**Screening crystals that contain zinc for a wanted band gap**

Task: find which of 13 crystals that contain zinc has a band gap of 1.051 eV within 0.200 eV, calculating the band gap with HSE06 in VASP for one candidate at a time. Each structure was first relaxed with r2SCAN. Already available for all candidates is the mean atomic mass:

| candidate | mean atomic mass (u) |
|---|---|
| Mg3ZnS4 (P-43m) | 33.32 |
| RbZnBi (P4/nmm) | 119.94 |
| ZnTe (P6_422) | 96.49 |
| Zn3HgS4 (P6_3mc) | 65.62 |
| Cs2ZrZn3F12 (R-3m) | 43.40 |
| Zn2CdC3N6 (C2/m) | 30.27 |
| ZnCdSnPbAs4 (I-4) | 100.42 |
| Mg3ZnCd2Te6 (P31m) | 94.06 |
| ZnHgSeS (Pmm2) | 94.25 |
| ZnO (R3m) | 40.69 |
| Zn3Ga3SbAs2S3 (Cm) | 64.42 |
| Zn2GeSn2O8 (C2/m) | 43.75 |
| Mg5ZnO6 (Cmmm) | 23.57 |

Guide: for crystals that contain zinc, earlier results show a smaller band gap mostly where the mean atomic mass is higher.

The first run, for Mg3ZnCd2Te6, gives 2.157 eV. The result is too high. RbZnBi, with the higher mean atomic mass of 119.94 u, follows and gives 0.000 eV. Linear estimate from the last two results: mean atomic mass about 107.33 u. Closest remaining: ZnCdSnPbAs4 at 100.42 u, result 0.000 eV. Too low. Next is ZnHgSeS, whose mean atomic mass is lower (94.25 u). Result: 1.076 eV. So this crystal is the one sought.